Goal: a density of 4.065 g/cm³ for Si5Ge6Sn (C2), within 0.010 g/cm³, by choosing the biaxial strain in the (010) plane. Method: PBE, run in VASP. Runs are available only at -2, -1, 0, +1 and +2 %.

First run: at 0 %, the result is 4.134 g/cm³.

So far the value is too high. We know that stretching a crystal usually lowers its density. The search therefore moves to +2 %. The result is 4.033 g/cm³.

Fitting a straight line to the last two runs gives about +1.4 %. So the next run is at +1 %. It gives 4.083 g/cm³.

The target of 4.065 g/cm³ is bracketed by +1 % and +2 %. There is no setting between these two. Neither result is within the tolerance. We report +1 % as closest, with 4.083 g/cm³. A straight line between the two results hits the target at roughly +1.4 %.